Using PBE in SIESTA 5.4.2, the density of 8 crystals of three elements is calculated one candidate at a time until one lies within 0.3 g/cm³ of 4.6 g/cm³.

The known mean atomic mass of the candidates is as follows.

```
candidate         mean atomic mass (u)
Na3SbSe4 (I-43m)                  63.3
LaTiO3 (I4/mcm)                   47.0
Si3GeO8 (Fmm2)                    23.7
Ta3Nb2C5 (C2/m)                   78.9
Co2NiPd (Cmmm)                    70.7
Al2CuAg2 (C2/m)                   66.7
AlNiCu2 (F-43m)                   53.2
Na3AsS4 (I-43m)                   34.0
```

Among crystals of three elements, a higher mean atomic mass has mostly gone with a higher density in earlier results, and the search uses this as a guide.

Starting with Na3AsS4, the result is 2.5 g/cm³. This lies below the target. With its higher mean atomic mass of 53.2 u, AlNiCu2 is calculated next and gives 7.4 g/cm³. A straight line through the last two results puts the target at a mean atomic mass of about 42.2 u. Of the remaining candidates, LaTiO3 comes nearest (47.0 u) and gives 6.3 g/cm³. The search produced no match. Its rule and the results obtained narrow the required mean atomic mass to between 34.0 u and 47.0 u, and no candidate still untested lies in that range. Of the crystals computed, LaTiO3 gave the closest value, 6.3 g/cm³.